Which of the crystals that contain tin has the wanted formation energy

Among 15 crystals that contain tin, I looked for one with a formation energy of -0.793 eV/atom to within 0.060 eV/atom, running PBE+D3(BJ) in VASP on one candidate after the other. For each candidate, the mean nearest-neighbour distance from earlier calculations is as follows.

| candidate | mean nearest-neighbour distance (Å) |
|---|---|
| HfSn3Se4S4 (Pm) | 2.615 |
| SnO2 (P6_3mc) | 2.117 |
| GeSnSe4 (P-3m1) | 2.659 |
| LiInSn (half-Heusler) | 2.898 |
| HfSnSe4 (C2/m) | 2.688 |
| HfPtSnSe6 (P3m1) | 2.637 |
| SiSn4Se10 (P-3m1) | 2.682 |
| PtSn2Se6 (P-3m1) | 2.664 |
| SnPbSb2 (R3m) | 2.863 |
| TiSn2SeS5 (P3m1) | 2.539 |
| SnSeS (P2/m) | 2.638 |
| CdCu2SnSe4 (C2) | 2.566 |
| AgSn3 (P-3m1) | 3.075 |
| Ca2CdSnF8 (P4mm) | 2.239 |
| TiSnTe4 (P-3m1) | 2.864 |

The choice follows a trend seen in earlier results for crystals that contain tin: those with a larger mean nearest-neighbour distance mostly have a higher formation energy as well. For CdCu2SnSe4, the first candidate, the result is -0.214 eV/atom. The result is above the target, so I moved to a crystal with a smaller mean nearest-neighbour distance, namely Ca2CdSnF8 at 2.239 Å. It gives -2.925 eV/atom. From the last two results, the linear estimate is a mean nearest-neighbour distance of about 2.496 Å. Among those left, TiSn2SeS5 is nearest with 2.539 Å. It gives -0.755 eV/atom. That matches the target within the tolerance, so the search stops with this crystal.